The question is which biaxial strain in the (0001) plane brings the density of CuCl (wurtzite) to 4.155 g/cm³, within 0.004 g/cm³. Calculations with PBE in VASP answer it. The available settings are -1, -0.5, 0, +0.5 and +1 %. No others can be run.

The search starts at 0 %. The result is 4.115 g/cm³. So far the result is too low. Since stretching a crystal usually lowers its density, the next setting is -1 %. It gave 4.156 g/cm³. This is close enough to 4.155 g/cm³. The search is complete. Exactly 4.155 g/cm³ corresponds to about -0.976 %, by interpolation between runs.